The task is to identify, from 16 crystals that contain oxygen, a crystal whose effective electron mass equals 0.13 mₑ within 0.02 mₑ. I proceed candidate by candidate, calculating the effective electron mass with PBE in the unnamed code. From earlier calculations, the minimum direct gap of each candidate is already known. I list these values in the following table.

```
candidate            minimum direct gap (eV)
Zn2Ga2CdO6 (R3m)                        0.39
AlInCdO4 (R3m)                          1.10
Hf2SnPbO6 (Amm2)                        2.51
RbKSn2O3 (R-3m)                         1.28
MgZn6O7 (C2/m)                          1.27
HfZn2SnO6 (R3)                          2.51
Zr2HfSnO8 (Pmm2)                        2.44
La4N2O3 (Pnnm)                          2.31
SrCa2Zr3O9 (P4/mmm)                     3.64
SrMgO2 (Pnma)                           3.52
BaSrZr2O6 (Pmm2)                        3.54
La2SiGeO7 (Cm)                          4.29
HfSiGeSnO8 (Cm)                         2.76
BaSrHfPbO6 (Pmm2)                       1.60
YAl6InO12 (P1)                          3.65
Si2SnCO8 (Cmmm)                         1.95
```

To choose among the candidates, I rely on a trend seen in earlier results for crystals that contain oxygen: where the minimum direct gap is larger, the effective electron mass is mostly larger as well.

1. The search starts with SrMgO2. Its effective electron mass is 0.36 mₑ.
2. Too high. The next choice is therefore Si2SnCO8, with a smaller minimum direct gap of 1.95 eV. Its result is 0.33 mₑ.
3. This is too high, so I turned to a crystal with a smaller minimum direct gap: Zn2Ga2CdO6, whose minimum direct gap is 0.39 eV. It gives 0.14 mₑ.

This is the crystal I was looking for, so the search ends here, after three runs.